### Searching crystals of two elements for a given minimum direct gap

The aim is to find, among 14 crystals of two elements, one with a minimum direct gap of 2.80 eV, within 0.20 eV. Candidates are calculated one by one with r2SCAN+rVV10 in VASP 6.6.1. Structures had been relaxed with PBE before these calculations. The mean atomic mass of each candidate is already known:

```
candidate  structure  mean atomic mass (u)
SiO2          P6_222                  20.0
ZrO2          rutile                  41.1
K3Bi        P6_3/mmc                  81.6
GeO2             R32                  34.9
La2O3          P-3m1                  65.2
GeC         wurtzite                  42.3
RuSi           P2_13                  64.6
La2O3           Ia-3                  65.2
SiO2          C222_1                  20.0
TiO2        I4_1/amd                  26.6
Sc2O3         P6/mmm                  27.6
MnS        NiAs type                  43.5
GeO2          P3_121                  34.9
InP         wurtzite                  72.9
```

Earlier results for crystals of two elements suggest that a higher mean atomic mass usually comes with a smaller minimum direct gap. The search uses this.

The search starts with Sc2O3, which gives 2.27 eV. Below the target. SiO2 (C222_1) has a lower mean atomic mass, 20.0 u, and gives 6.02 eV. A linear estimate from the last two results gives a mean atomic mass of about 26.5 u. The closest remaining candidate is TiO2, with 26.6 u. It gives 2.78 eV. This crystal meets the target of 2.80 eV, and the search ends after three runs.